We want the minimum direct gap of Na2CuCl3 (P-3m1) to be 2.283 eV, give or take 0.050 eV. The setting we change is the pressure. Each run is a PBE calculation in Quantum ESPRESSO. We did not relax the structures with the same method. That step was done with PBEsol. Only a fixed set of settings can be run: 0, 3, 6 and 12 GPa.

First run: at 0 GPa, we get 1.758 eV. Since the first setting was at the end of the list and gave a value that is too low, the remaining settings all lie on one side. We take 6 GPa. The result is 2.290 eV. The search ends here, after two runs, since this result meets the target within the tolerance. If we interpolate between the runs, the value hits exactly 2.283 eV at about 5.92 GPa.